**How to screen point defects in crystals that contain oxygen for a target change in volume per atom**

Using PBE in Quantum ESPRESSO, we will calculate the change in volume per atom of 11 point defects in crystals that contain oxygen one by one until we find one at 0.85 %, allowing a deviation of 0.20 %.

From earlier calculations we already know the distance to the site's neighbours of each candidate. The table lists them.

\begin{tabular}{lrrr}
\hline
candidate & crystal structure & defect & mean distance to neighbours (Å) \\
\hline
KLiNb2O6 & R3 & Ta-doped, cell of 30 atoms & 1.9051 \\
Zn2Al3GaO8 & R-3m & Mg-doped, cell of 28 atoms & 1.9735 \\
MgZn4CdO6 & P3m1 & Al-doped, cell of 36 atoms & 1.8223 \\
W3MoO12 & P4mm & Ta-doped, cell of 32 atoms & 1.9381 \\
AlGaIn2O6 & R3 & Hg-doped, cell of 40 atoms & 2.2861 \\
Ba2ZrTiO6 & Fm-3m & Sc-doped, cell of 40 atoms & 2.0982 \\
AgO & P4\_2/mmc & 25\% B, −0.8\% biaxial strain in the (001) plane & 2.1150 \\
TiSnPb2O6 & I4mm & 8.33\% F & 2.2428 \\
Cu2O & Pn-3m & Pb-doped, cell of 24 atoms & 2.4124 \\
Re2MoO9 & Cmmm & P-doped, cell of 24 atoms & 2.1506 \\
ZnGa2O4 & spinel & 12.5\% N & 2.0035 \\
\hline
\end{tabular}

Since earlier results for point defects in crystals that contain oxygen show that a larger distance to the site's neighbours mostly comes with a larger change in volume per atom, the distance to the site's neighbours gives us a hint about where to look. Starting with Hg-doped AlGaIn2O6, the calculation yields 3.58 %. The value lies above the target. A crystal with a smaller distance to the site's neighbours is therefore next: Sc-doped Ba2ZrTiO6, whose distance to the site's neighbours is 2.0982 Å. It gives 1.87 %. Using a straight line through the two latest results, the estimate is a distance to the site's neighbours of about 1.9861 Å. Of the candidates left, Mg-doped Zn2Al3GaO8 (1.9735 Å) is closest, and its result is -0.10 %. From the last two results, a linear estimate points to a distance to the site's neighbours of roughly 2.0336 Å. We try ZnGa2O4 with 12.5% N, whose distance to the site's neighbours of 2.0035 Å is nearest, and obtain 0.83 %. That value is close enough to the target of 0.85 %, and this crystal is the one the search was after. It took four runs.